Target for this search: a substitution energy of 1.27 eV, within 0.10 eV, among 11 germanium-doped crystals. The candidates are calculated one by one with MACE-MPA-0 in MACE 0.3.16. For each candidate, the distance to the site's neighbours is available from earlier work and is summarised here.

<table>
<tr><th>candidate</th><th>crystal structure</th><th>defect</th><th>mean distance to neighbours (Å)</th></tr>
<tr><td>CuSi2P3</td><td>P3m1</td><td>Ge-doped, cell of 24 atoms</td><td>2.34</td></tr>
<tr><td>SiC</td><td>Imm2</td><td>Ge-doped, cell of 30 atoms</td><td>2.01</td></tr>
<tr><td>CaZn2P2</td><td>P-3m1</td><td>Ge-doped, cell of 30 atoms</td><td>2.52</td></tr>
<tr><td>Li2GaAu</td><td>F-43m</td><td>Ge-doped, cell of 32 atoms</td><td>2.70</td></tr>
<tr><td>GaPbBO4</td><td>Pnma</td><td>Ge-doped, cell of 28 atoms</td><td>1.96</td></tr>
<tr><td>Si4SnC5</td><td>Cm</td><td>Ge-doped, cell of 30 atoms</td><td>2.00</td></tr>
<tr><td>Na3BN2</td><td>P2_1/c</td><td>Ge-doped, cell of 24 atoms</td><td>1.80</td></tr>
<tr><td>Al3BN4</td><td>Cmc2_1</td><td>Ge-doped, cell of 64 atoms</td><td>1.88</td></tr>
<tr><td>Al5GaN6</td><td>P3m1</td><td>Ge-doped, cell of 48 atoms</td><td>1.91</td></tr>
<tr><td>AlCo2Si2</td><td>P-3m1</td><td>Ge-doped, cell of 45 atoms</td><td>2.37</td></tr>
<tr><td>Cu2Sb</td><td>P4/nmm</td><td>Ge-doped, cell of 24 atoms</td><td>2.69</td></tr>
</table>

In earlier work on germanium-doped crystals, crystals with a larger distance to the site's neighbours have mostly shown a lower substitution energy. The next candidate is chosen with this in mind.

1. The search began with Ge-doped AlCo2Si2. Its substitution energy came out as 1.01 eV.
2. The value lies below the target. The next calculation was for Ge-doped CuSi2P3, which has a smaller distance to the site's neighbours (2.34 Å), and the result was -0.28 eV.
3. Against expectation, Ge-doped CuSi2P3 gave a result further from the target. The distance to the site's neighbours does not account for everything, and the search goes on. As the value is too low, the search moved to a smaller distance to the site's neighbours, choosing Ge-doped Al3BN4 (1.88 Å). The calculation gave 1.32 eV.

The target is reached with Ge-doped Al3BN4, at 1.32 eV, after three runs.